Here we search 11 crystals that contain arsenic for a minimum direct gap of 2.697 eV within 0.040 eV. We run PBE calculations in GPAW 26.7.0, one candidate after the other. The structures used here had already been relaxed with another method, LDA. To guide the search we use the mean atomic mass, already known for each candidate and listed below.

```
candidate         mean atomic mass (u)
Ga3AsP2 (P3m1)                   57.67
Al3SbAsP (P3m1)                  51.43
In4AsP3 (Amm2)                   78.39
GaBSbAs (R3m)                    69.30
Al4GaAs5 (Imm2)                  55.23
Al4Sb2AsP (Ama2)                 57.17
Ga2In4As3P3 (Cm)                 76.37
B6Sb5As (P3m1)                   62.38
In2AsP (P3m1)                    83.88
AlInAsP (Pm)                     61.92
WAs2O7 (P2_1/c)                  44.57
```

Earlier results for crystals that contain arsenic suggest a trend: a higher mean atomic mass usually comes with a smaller minimum direct gap. The choice of candidates follows this trend.

1. We start with AlInAsP. Its minimum direct gap is 1.101 eV.
2. The result is below the target, so the next candidate should have a lower mean atomic mass. We take Al3SbAsP, whose mean atomic mass is 51.43 u, and get 0.745 eV.
3. Here the rule of thumb fails: Al3SbAsP takes us further from the target. The mean atomic mass alone does not decide the result, but we continue. We fell short, so next comes WAs2O7, whose mean atomic mass of 44.57 u is lower. Its result is 2.723 eV.

This result agrees with 2.697 eV within the tolerance, and the search ends with this crystal after three runs.